The target is a minimum direct gap of 1.63 eV ± 0.06 eV. Among 9 crystals of space group Amm2, candidates are calculated one by one using PBE (CP2K).

The formation energy of the candidates, known from previous calculations, is listed below.

```
candidate    formation energy (eV/atom)
BaSn2PbO6                         −1.65
AlIn3P4                           −0.36
BaCaHf2O6                         −3.39
BaTi2PbO6                         −2.71
CaTi2PbSeO5                       −2.40
CaTi2SnO6                         −2.71
CsK5S6                            −0.97
BaTi2SnO6                         −2.67
SrTi2SnO6                         −2.70
```

Among crystals of space group Amm2, previous calculations indicate that those with a higher formation energy mostly have a smaller minimum direct gap, which is used to select the next candidate. Initial candidate: BaCaHf2O6, with 3.93 eV. The next candidate, CsK5S6, has a higher formation energy of −0.97 eV/atom, chosen because the last result was too high. Its result is 1.63 eV. This crystal meets the criterion. The search ends after two runs.